# Finding the biaxial strain in the (110) plane that gives Cu3SbSe4 (I-42m) a chosen volume per atom

This section searches for the biaxial strain in the (110) plane that gives Cu3SbSe4 (I-42m) a volume per atom of 22.48 Å³, within 0.03 Å³, using r2SCAN in VASP. Runs are limited to -2.25, -1.5, -0.75 and 0 %, and no other setting can be chosen.

The first run, at 0 %, gives 22.65 Å³.

The current value is too high. Since stretching a crystal usually gives it more volume, the next setting has to lie on the side that corrects this, which is -1.5 %. It gives 22.30 Å³.

A straight line through the last two runs reaches the target at about -0.73 %. The nearest setting available is -0.75 %, which gives 22.47 Å³.

With that, the target is reached within the tolerance and the workflow stops.

For reference, all of the runs are collected here in the order they were carried out.

| strain (%) | volume per atom (Å³) |
|---|---|
| 0 | 22.65 |
| -1.5 | 22.30 |
| -0.75 | 22.47 |